### Selection of a crystal by band gap from crystals of space group Pmn2_1 that contain oxygen

This search looked for a band gap of 2.68 eV, within 0.10 eV, among 9 crystals of space group Pmn2_1 that contain oxygen. The band gap was computed candidate by candidate with LDA in SIESTA 5.4.2. The crystal structures had been relaxed with PBEsol before these calculations.

For all candidates, the mean atomic mass was known beforehand:

```
candidate  mean atomic mass (u)
TaVO4                        49
TaNbO4                       56
TaIrO4                       73
TaWO4                        71
TaBiO4                       76
NbBiO4                       61
TaRuO4                       58
HfTiO4                       48
Li3AsO4                      20
```

The search drew on earlier results for crystals of space group Pmn2_1 that contain oxygen, in which a higher mean atomic mass mostly coincided with a smaller band gap. The first calculation, for Li3AsO4, returned 4.06 eV. Above target, so the search moved to a higher mean atomic mass: TaVO4 (49 u) gave 0.00 eV. Too low. A lower mean atomic mass was sought, and HfTiO4, at 48 u, gave 3.35 eV. After three runs, no crystal was found. The results and the search rule placed the mean atomic mass of the wanted crystal between 48 u and 49 u, and none of the remaining candidates lay in that interval. The nearest value came from HfTiO4, with 3.35 eV.